### How the share of S replaced by Se is chosen to give Nb2PdS6 (single layer) a wanted lattice parameter a

Here it is shown how the share of S replaced by Se can be found at which the lattice parameter a of Nb2PdS6 (single layer) equals 3.3633 Å to within 0.0070 Å. Each run is a calculation with PBEsol in SIESTA. The choice of settings is limited, since a run can be set up only at 0, 16.7, 50, 83.3 and 100 %.

The search is started at 50 %, where 3.2949 Å is obtained. Since the value is too low and the right direction is not yet known, a second run is made at 16.7 %. This gives 3.2510 Å. Since the last step went the wrong way, a setting on the other side is tried next: 100 %. This gives 3.3598 Å. The required accuracy has been reached, and the search is finished with three runs.